### Screening crystals of space group C2/m that contain calcium for a wanted bulk modulus

Search over 11 crystals of space group C2/m that contain calcium for a bulk modulus of 17.11 GPa within 3.00 GPa. Method: PET-OMAD-S in UPET, one candidate per run. Earlier calculations give the formation energy of each candidate:

```json
[
  {"candidate": "Ca6GaAu", "formation energy (eV/atom)": -0.269},
  {"candidate": "Ca6MgAu", "formation energy (eV/atom)": -0.158},
  {"candidate": "Ca6AlAu", "formation energy (eV/atom)": -0.191},
  {"candidate": "SrCaCd4P4", "formation energy (eV/atom)": -0.600},
  {"candidate": "SrCaMg4Sb4", "formation energy (eV/atom)": -0.750},
  {"candidate": "Ca2MgC3N6", "formation energy (eV/atom)": -0.860},
  {"candidate": "Ca6InAu", "formation energy (eV/atom)": -0.277},
  {"candidate": "SrCa5", "formation energy (eV/atom)": 0.009},
  {"candidate": "CaLaCu4Ge4", "formation energy (eV/atom)": -0.502},
  {"candidate": "Ca2Mg4Te3S3", "formation energy (eV/atom)": -1.326},
  {"candidate": "CaMgC2N4", "formation energy (eV/atom)": -0.808}
]
```

The choice is guided by earlier results for crystals of space group C2/m that contain calcium: a higher formation energy mostly means a lower bulk modulus.

1. Start with SrCaCd4P4: 55.82 GPa.
2. Above the target, so a higher formation energy is needed: SrCa5, at 0.009 eV/atom, gives 16.52 GPa.

This is the crystal sought. The search took two runs.